### Determination of the strain along [11-20] under uniaxial stress at which CaMg2Sb2 (P-3m1) attains a specified minimum direct gap

At which strain along [11-20] under uniaxial stress does the minimum direct gap of CaMg2Sb2 (P-3m1) come to 3.046 eV, to within 0.005 eV? This is answered here by TASK calculations using GPAW. The crystal structures were relaxed beforehand with PBE. The available settings are restricted to -1, -0.5, 0, +0.5 and +1 %.

The initial run is carried out at -0.5 % and gives 3.103 eV. This is too high. Since one run does not show which direction to take, a second run is made at -1 %, giving 3.104 eV. The direction was wrong, and the setting is therefore moved to the other side, to 0 %. This gives 3.087 eV. The result moved toward the target without reaching it. Continuing to +1 % gives 3.008 eV. On a straight line through the last two results the target lies near +0.52 %. This is approximated by +0.5 %, which gives 3.048 eV. The target of 3.046 eV is thus reached within the tolerance, and the search ends here.